Matching a target band gap within crystals that contain carbon

This search covered 9 crystals that contain carbon and sought a band gap of 6.542 eV, within 0.100 eV. Each candidate was calculated individually with HSE06 using VASP 6.6.1. Prior to these calculations, the structures were relaxed with r2SCAN. The table below gives the known mean atomic mass of each candidate.

| candidate | structure | mean atomic mass (u) |
|---|---|---|
| GeC2O6 | C222 | 21.41 |
| Hf4CN3 | Cmmm | 96.00 |
| Si6GeC5 | P31m | 25.10 |
| Si7GeC8 | F-43m | 22.83 |
| CuSeCN | P6_3mc | 42.13 |
| YCN | C2/m | 38.31 |
| TaWSiC | R3m | 101.22 |
| ScAlCO | R-3m | 24.99 |
| Al2TeC | I-42d | 48.39 |

The selection relied on a trend observed earlier for crystals that contain carbon: where the mean atomic mass was higher, the band gap was mostly smaller.

For Si6GeC5, calculated first, the band gap came out as 2.312 eV. This result was too low, so a crystal with a lower mean atomic mass was taken next: GeC2O6, with 21.41 u, gave 6.518 eV. The search among crystals ended here, as this candidate matched the target within the tolerance.